Which of 12 crystals that contain zinc has a volume per atom of 12.02 Å³, within 1.00 Å³? We calculate the volume per atom one candidate at a time with PBE in VASP 6.6.1. Known values of the mean atomic mass for the candidates:

| candidate | structure | mean atomic mass (u) |
|---|---|---|
| KZn2 | R-3m | 56.6 |
| ZnCdSe4S2 | Cmmm | 69.7 |
| Zn3S5 | C2 | 44.6 |
| KZnI3 | P4/mmm | 97.0 |
| Zn7O | P3m1 | 59.2 |
| Rb2ZnGaC6N6 | Fm-3m | 28.9 |
| ZnCdSe2 | R3m | 83.9 |
| KZnI3 | P6/mmm | 97.0 |
| ZnAg3Sb | Pm-3m | 102.2 |
| ZnSe2 | Pnnm | 74.4 |
| Mg2ZnO3 | P4mm | 27.0 |
| Li2ZnO2 | Cm | 22.3 |

For crystals that contain zinc, those with a higher mean atomic mass mostly have a larger volume per atom. We use this to choose the next candidate. We start with ZnCdSe2, which gives 26.70 Å³. Since the result is too high, the next candidate has a lower mean atomic mass: Zn7O, at 59.2 u, giving 14.92 Å³. A straight line through the last two results puts the target at a mean atomic mass of about 53.1 u. Of the remaining crystals, KZn2 comes nearest (56.6 u). It gives 32.78 Å³. This breaks the rule of thumb: KZn2 lands further from the target. The mean atomic mass is only a rough guide. The search goes on. Since the result is too high, the next candidate has a lower mean atomic mass: Li2ZnO2, at 22.3 u, giving 11.36 Å³. That is the crystal we were after. The search ends.